**Effect of strain along [100] under uniaxial stress on the minimum direct gap of Li4PbSe2I2 (P4/mmm), with a target value in view**

At which strain along [100] under uniaxial stress does the minimum direct gap of Li4PbSe2I2 (P4/mmm) reach 0.82 eV, within 0.01 eV? I answer this with PBE calculations in VASP. I can run calculations only at the following settings: 0, +1.2, +2.4 and +3.6 %.

Starting at 0 %, I get 0.87 eV. My first run used the setting at one end of the range, and its result came out too high. That leaves only settings on one side, so I ran +2.4 % next, which gives 0.78 eV. A straight line through the last two runs reaches the target at about +1.3 %. The nearest available setting is +1.2 %, which gives 0.83 eV. It matches the target of 0.82 eV within the tolerance. Search complete.